Target: a minimum direct gap of 2.07 eV for In2Tl2IBr2Cl (P4mm), within 0.01 eV. The setting varied is strain along [110] under uniaxial stress, and each run is carried out with HSE06@PBE in GPAW. Before these calculations, all structures had been relaxed with PBE. The permitted settings are fixed at -3.6, -2.4, -1.2 and 0 %, and no other values can be requested.

The search begins with a run at 0 %. The result is 2.11 eV.

The first run used a setting at the end of the available range, and its result was too high. Only settings on one side therefore remain, and the next to try is -1.2 %, which gives 2.07 eV. This lies within the tolerance, so the search ends.